The task is to find the share of In replaced by Al at which In2SbP (P-4m2) has a density of 4.497 g/cm³. A deviation of 0.090 g/cm³ is allowed. Each run uses PBEsol in VASP 6.6.1. The calculations can be done only at 0, 25, 50, 75 and 100 %.

The first setting tried is 75 %. It yields 4.047 g/cm³. This value is too low. One run does not show which way to go. So we make a second run at 25 %. It gives 4.964 g/cm³. Draw a straight line through the last two results. It meets the target near 50 %. The closest setting we can use is 50 %, which gives 4.533 g/cm³. The result agrees with 4.497 g/cm³ within the tolerance. The search ends after three runs.